This memo tracks a search on Ta2O5 (Cmmm). The biaxial strain in the (100) plane is varied until the band gap is 2.55 eV within 0.01 eV. All runs use r2SCAN in the unnamed plane-wave code. The run grid is fixed at 0, +1.2, +2.4 and +3.6 %. Points between these settings cannot be run.

The first run is at +2.4 %. It gives 2.63 eV. The value is above target. To find the direction, we run at +1.2 %. Result: 2.68 eV. A straight line through the last two runs reaches the target at about +4.3 %. The nearest available setting is +3.6 %. It gives 2.55 eV. The result is close enough to 2.55 eV. The search ends here, after three runs.